## Finding the biaxial strain in the (0001) plane that gives GaCuO2 (P6_3/mmc) the wanted band gap

Task: find the biaxial strain in the (0001) plane at which the band gap of GaCuO2 (P6_3/mmc) reaches 1.22 eV, within 0.01 eV. Each trial is an mBJ calculation in VASP. Structures were not relaxed with the method used here but earlier, with PBE. Keep in mind that calculations are possible at -1.5, 0, +1.5 and +3 % only.

The first run, at 0 %, gives 1.15 eV. At this point the result is too low, but one run cannot show the direction. A second run at −1.5 % yields 1.22 eV. The target of 1.22 eV is now met within the tolerance, and the search is complete.